I have 11 crystals of four elements to choose from, and I want one with a band gap of 3.7 eV within 0.1 eV. I compute the band gap for one candidate at a time, with WC in Quantum ESPRESSO. The starting point was a set of structures relaxed earlier with HSE06.

Here is the mean atomic mass of every candidate, known in advance.

```
candidate            mean atomic mass (u)
CsRbPb2Br6 (P4/mmm)                 111.2
LaAlAu2O4 (C2/m)                     78.0
TiZn2PbO6 (R3)                       48.2
Ba2LaTaO6 (R-3)                      69.1
Ba2TaBiO6 (R-3)                      76.1
Ga4GeSb2Te (I-42m)                   90.3
MgSn2SeS2 (I4/mmm)                   67.5
Ba2TaAlO6 (Fm-3m)                    57.9
LaBiTeO2 (I4mm)                     101.5
Ba2TaAsO6 (Fm-3m)                    62.7
LaInAu2O4 (C2/m)                     89.0
```

Among crystals of four elements, earlier results show that a higher mean atomic mass mostly goes with a smaller band gap. I let this guide which candidate to try.

1. The first calculation, for LaBiTeO2, gives 0.8 eV.
2. The value is below the target. I therefore chose Ba2TaAlO6, with its lower mean atomic mass of 57.9 u, and got 3.7 eV.

This crystal meets the target of 3.7 eV, and I stopped the search here.